This section identifies which of 8 point defects in crystals that contain phosphorus reaches a substitution energy of 1.0 eV to within 0.1 eV. Each candidate is calculated in turn with r2SCAN+D4 in the unnamed plane-wave code.

For each candidate, the change in volume per atom from earlier calculations is given below.

| candidate | crystal structure | defect | change in volume (%) |
|---|---|---|---|
| Cu3PSe4 | Pmn2_1 | I-doped, cell of 32 atoms | 2.83 |
| ZnCdSi2P4 | I-4 | Au-doped, cell of 40 atoms | −0.79 |
| AlGaInP3 | P3m1 | Cd-doped, +1% biaxial strain in the (0001) plane, cell of 24 atoms | 0.40 |
| CdP2 | Pna2_1 | Au-doped, cell of 24 atoms | −1.70 |
| B3PC6N2 | P1 | S-doped, cell of 48 atoms | 3.19 |
| InP | rock salt | Si-doped, cell of 32 atoms | −1.46 |
| AlInP2 | P-4m2 | Ga-doped, cell of 32 atoms | −0.05 |
| Al4SbAs2P | P-42m | N-doped, cell of 64 atoms | −1.97 |

Among point defects in crystals that contain phosphorus, a larger change in volume per atom mostly goes with a higher substitution energy, according to earlier results. The search uses this trend.

Si-doped InP is calculated first and gives a substitution energy of 0.5 eV.

Since the result falls short of the target, the next candidate has a larger change in volume per atom. This is Au-doped ZnCdSi2P4 (−0.79 %), which gives 1.0 eV.

This matches the target of 1.0 eV, so the search ends with this crystal.